The aim is to find the biaxial strain in the (001) plane at which SiC (zinc blende) has a density of 3.13 g/cm³, to within 0.01 g/cm³. The runs use Tersoff in LAMMPS 22 Jul 2025. Only the settings 0, +1, +2 and +3 % are available, so the search is limited to these values.

At 0 %, the first result is 3.21 g/cm³. Because stretching a crystal usually lowers its density and the current value is too high, the next setting to try is +1 %. This yields 3.18 g/cm³. The linear estimate from the last two runs puts the target near +2.7 %. We run at +3 %, the closest setting available, and get 3.10 g/cm³. From the last two runs, a linear estimate points to +2.3 %. Rounding to the nearest available setting, we run at +2 % and obtain 3.14 g/cm³. That is within the tolerance, and the search ends after four runs.

All runs so far are collected in the following table, in chronological order.

```
strain (%)  density (g/cm³)
0                      3.21
1                      3.18
3                      3.10
2                      3.14
```